Which of 16 crystals that contain tantalum has a transverse speed of sound of 3.2 km/s, within a tolerance of 0.1 km/s? To answer this, the transverse speed of sound of individual candidates is calculated in turn with PET-OMAD-S in UPET.

The mean nearest-neighbour distance of each candidate is known from earlier calculations and is listed in the following table.

| candidate | structure | mean nearest-neighbour distance (Å) |
|---|---|---|
| TaWCN | Cm | 2.1696 |
| ZrTaW | Imma | 2.8178 |
| Ta2Mo | CdI2 type | 2.7463 |
| TaNbSi | Fmmm | 2.6018 |
| Ta2Al5Cu | P4/mmm | 2.6879 |
| TaC | rock salt | 2.2200 |
| Ta6SnSb | Pm-3 | 2.6982 |
| LiTa2Mo | Heusler | 2.7323 |
| Ti3Ta2Nb2N7 | R3m | 2.1363 |
| TaCo3 | Cu3Au type | 2.5372 |
| Hf2Ta3 | C2/m | 2.8374 |
| TiTaNbCN2 | Pm | 2.0877 |
| Ta2Nb4C3 | P-3m1 | 2.1797 |
| TaVN2 | P-6m2 | 2.1168 |
| TaNb3Ru4Sb4 | P-43m | 2.6500 |
| TaIr | P4/mmm | 2.7833 |

The choice of candidates draws on earlier results for crystals that contain tantalum, which indicate that a larger mean nearest-neighbour distance mostly goes together with a lower transverse speed of sound.

The first candidate is Ta2Mo, with a transverse speed of sound of 2.0 km/s. Since the result falls short of the target, the next candidate is chosen with a smaller mean nearest-neighbour distance. This is TaC, with a mean nearest-neighbour distance of 2.2200 Å, and its calculation yields 3.3 km/s. The deviation from the target lies within the tolerance. This crystal is accordingly the one sought, found after two runs.